Which of 12 crystals that contain tin reaches a maximum zone-centre phonon frequency without LO shift of 177.04 cm⁻¹, within 10.00 cm⁻¹? Candidates are calculated one after another with LDA in CP2K.

The volume per atom of each candidate is known from earlier calculations and is listed below.

\begin{tabular}{lrr}
\hline
candidate & structure & volume per atom (Å³) \\
\hline
SiGeSn2 & P2\_1/m & 26.5 \\
GeSn2C & P-4m2 & 20.6 \\
SnBiSbSe4 & I-4m2 & 27.4 \\
SiGe4Sn5 & Cm & 26.8 \\
AlCu2Sn3 & Fmm2 & 18.4 \\
Si7Sn & R3 & 18.9 \\
Si2Sn & I-4m2 & 23.6 \\
SnO & P4/nmm & 16.7 \\
ZnSnTe2 & P-4m2 & 34.3 \\
SnPbSeS & Pmm2 & 25.5 \\
GeSnSeS & R3m & 22.3 \\
ZnSnP2 & I-42d & 21.6 \\
\hline
\end{tabular}

For crystals that contain tin, earlier results link a larger volume per atom to a lower maximum zone-centre phonon frequency without LO shift in most cases. This trend guides which candidate comes next.

The first candidate is SnO, with a maximum zone-centre phonon frequency without LO shift of 473.21 cm⁻¹.

To bring the value down, SiGe4Sn5 (volume per atom 26.8 Å³, so larger) is tried: 364.49 cm⁻¹.

The value is too high. ZnSnTe2, whose volume per atom is larger at 34.3 Å³, gives 167.37 cm⁻¹.

With this result inside the tolerance, this crystal is the answer. The search ends.